**Setting the density of YBiSeO2 (Cmcm) by means of biaxial strain in the (100) plane**

At which biaxial strain in the (100) plane does the density of YBiSeO2 (Cmcm) come to 7.33 g/cm³, within 0.02 g/cm³? The search answers this with HSE06 calculations in the unnamed code. Calculations are available only at -1.2, 0, +1.2 and +2.4 %.

The starting point is -1.2 %. There the value is 7.74 g/cm³.

A result that is too high calls for a change of setting. The change is chosen because stretching a crystal usually lowers its density. +1.2 % is taken next. It yields 7.47 g/cm³.

The straight line through the last two points gives +2.4 %. The nearest possible setting is +2.4 %. There the value is 7.34 g/cm³.

This is within the tolerance. The search ends here.